The question is at which strain along [001] under uniaxial stress the mean nearest-neighbour distance of GaAgTeSe (Cm) reaches 2.6371 Å, within 0.0006 Å. Calculations with PET-MAD-S 1.6 in UPET are used to answer it. It should be recorded that runs were possible at -2.4, -1.6, -0.8 and 0 % and at no other settings.

A first calculation was made at −2.4 %. It gave 2.6457 Å. Because the first run was made at the extreme setting and its result was too high, the search can proceed in one direction only. The run at −0.8 % followed and gave 2.6374 Å. The target is thus met within the tolerance, and the search concludes.